The lattice parameter c of LiO (P6_3/mmc) is to be brought to 7.5080 Å, with a tolerance of 0.0080 Å, by varying the pressure. All values are obtained from r2SCAN+rVV10 calculations in VASP. Only a limited set of settings is available for the calculations, namely 0, 1.5, 3, 4.5 and 6 GPa.

The search is begun at 0 GPa, where 7.5521 Å is found.

The next setting is fixed by the observation that pressure usually shortens the lattice parameters. As the present value is too high, the run is made at 1.5 GPa. It gives 7.5098 Å.

Since this lies within the tolerance, no further run is needed.